Among 8 films that contain mercury, we look for one with an electron affinity of 4.35 eV, within 0.07 eV. Each candidate is calculated in turn, using LDA in CP2K 2026.2.

We already have the mean nearest-neighbour distance for each candidate from previous calculations:

```
candidate,crystal structure,film,mean nearest-neighbour distance (Å)
Cd2HgTe2Se(11-20),P3m1,4.5 Å,2.65
Zn3Hg2SeS4(010),Imm2,5.9 Å,2.34
Hg2TeS(11-20),R3m,8.8 Å,2.55
HgZnTe2(11-20),R3m,4.4 Å,2.60
Zn5Cd3Hg2O10(11-20),–,"8 Å, Hg at the surface",1.95
HgGeSb2(11-20),R3m,4.5 Å,2.59
HgSO4(100),Pmn2_1,13.1 Å,1.61
ZnHgSe2(11-20),R3m,6.2 Å,2.44
```

We choose with a rule drawn from earlier results for films that contain mercury: a larger mean nearest-neighbour distance mostly means a smaller electron affinity.

1. For the first candidate, Cd2HgTe2Se(11-20), the calculation gives 3.65 eV.
2. The value is below the target, so we turn to a crystal with a smaller mean nearest-neighbour distance. For Zn3Hg2SeS4(010), at 2.34 Å, the result is 4.31 eV.

This is the crystal we were looking for, and the search ends here.